The ionisation energy of 12 films with (010) faces that contain tellurium is calculated one by one with PBEsol (unnamed code) until one reaches 2.9 eV within 0.1 eV.

Earlier calculations give the following mean nearest-neighbour distance for the candidates.

| candidate | crystal structure | film | mean nearest-neighbour distance (Å) |
|---|---|---|---|
| GeSnSb2Te5(010) | Cm | 12.2 Å | 2.840 |
| TlAgTe(010) | Pnma | 4.8 Å | 2.848 |
| Zn2CdHg2Te5(010) | Imm2 | 6.7 Å | 2.687 |
| ZnCd2Hg3Te3S3(010) | Cm | 6.5 Å | 2.502 |
| ZnBe2CdTe3Se(010) | Cm | 10.3 Å | 2.379 |
| Ga10Hg5Te4Se6(010) | – | 9 Å, Te at the surface | 2.589 |
| Mg2Zn4Te3S3(010) | Cm | 12.4 Å | 2.388 |
| Zn4CdTeSe4(010) | Imm2 | 8.2 Å | 2.445 |
| RbTlTe(010) | Pnma | 5.1 Å | 3.193 |
| Ge4Sn2Te3Se3(010) | Cm | 6.3 Å | 2.639 |
| GeSn4Te2S3(010) | R3m | 4.2 Å | 2.647 |
| K2BiSbTe4(010) | C2/m | 4.5 Å | 2.972 |

For films with (010) faces that contain tellurium, earlier results give a trend: where the mean nearest-neighbour distance is larger, the ionisation energy is mostly lower. The choice of candidates follows this. Run 1, Ge4Sn2Te3Se3(010): ionisation energy 4.7 eV. Above target. The next candidate, RbTlTe(010), has a larger mean nearest-neighbour distance of 3.193 Å and returns 2.9 eV. That meets the target of 2.9 eV, so this crystal is the one looked for. Stopped after two runs.